We want a crystal with a change in volume per atom of -2.1 %, within 0.1 %, from a list of 11 titanium-doped crystals that contain carbon. Method: PET-OMat-S, program: UPET 0.3.1, one candidate per run. From earlier calculations we already know the distance to the site's neighbours for every candidate. Here they are:

| candidate | crystal structure | defect | mean distance to neighbours (Å) |
|---|---|---|---|
| Nb2Cr2CN | P4mm | Ti-doped, cell of 24 atoms | 2.082 |
| YC2 | Immm | Ti-doped, +1% biaxial strain in the (100) plane, cell of 24 atoms | 2.518 |
| ZrWC | P3m1 | Ti-doped, cell of 27 atoms | 2.171 |
| ZrNb2CN2 | Immm | Ti-doped, cell of 30 atoms | 2.210 |
| Ta3WC2 | P3m1 | Ti-doped, cell of 24 atoms | 2.149 |
| Zr4WC5 | R-3m | Ti-doped, cell of 40 atoms | 2.257 |
| CrMoCN | P3m1 | Ti-doped, cell of 36 atoms | 2.160 |
| HfTaNbC3 | P3m1 | Ti-doped, cell of 24 atoms | 2.235 |
| ZrCdSeC | P3m1 | Ti-doped, cell of 36 atoms | 1.819 |
| ZrHf2BC2 | P3m1 | Ti-doped, cell of 24 atoms | 2.315 |
| HfNbAlC | P-3m1 | Ti-doped, cell of 32 atoms | 2.147 |

Among titanium-doped crystals that contain carbon, a larger distance to the site's neighbours mostly goes with a smaller change in volume per atom in earlier results. We use that to guide the choice.

1. Run 1 is Ti-doped ZrCdSeC, and the change in volume per atom comes out as -0.9 %.
2. The last result is above the target, so the search moves to a larger distance to the site's neighbours. Ti-doped Nb2Cr2CN, with 2.082 Å, gives 1.6 %.
3. That went the wrong way for Ti-doped Nb2Cr2CN. Distance to the site's neighbours clearly isn't the whole story, but the search goes on. Since the value exceeds the target, the next candidate is Ti-doped YC2, whose distance to the site's neighbours is larger at 2.518 Å. Its result is -2.2 %.

Ti-doped YC2 meets the target with -2.2 %, after three runs.